Using PBEsol in VASP, I calculate the degree of spin polarisation near the Fermi level of 8 crystals that contain gallium one at a time until one gives 63.0 % within 3.0 %. For all candidates, the mean atomic mass is known in advance:

| candidate | structure | mean atomic mass (u) |
|---|---|---|
| GaInCuO4 | R3m | 44.58 |
| Gd2GaAu2P | P-6m2 | 134.86 |
| CeGa2 | P6/mmm | 93.19 |
| EuAlGa2Pt | Imm2 | 102.69 |
| Nd2GaAu2Bi | P-6m2 | 160.19 |
| CsEuGa4H4 | P2/m | 56.78 |
| Mn2AlGaGe2 | P4mm | 58.64 |
| Gd2GaAu2Bi | P-6m2 | 164.52 |

My choice was guided by earlier results for crystals that contain gallium. In these, a higher mean atomic mass mostly comes with a lower degree of spin polarisation near the Fermi level.

I start with Mn2AlGaGe2, whose degree of spin polarisation near the Fermi level comes out at 67.3 %. That is too high, so I take a crystal with a higher mean atomic mass next: CeGa2, with 93.19 u. It gives 64.2 %. This crystal meets the target of 63.0 %, which ends the search.